At which biaxial strain in the (001) plane does the volume per atom of CsO2 (I4/mmm) reach 22.652 Å³, within 0.090 Å³? To answer this I ran calculations with r2SCAN in the unnamed plane-wave code. Only the settings -2, -1, 0, +1 and +2 % can be run, and no values in between.

The first run, at 0 %, gave 23.035 Å³. It is known that stretching a crystal usually gives it more volume. As the value was too high, the next run used -2 %, and the result was 22.197 Å³. On a straight line through the two latest runs, the target falls at about -0.9 %. The run at -1 %, the closest available, gave 22.614 Å³. With this result the target is met within the tolerance, after three runs.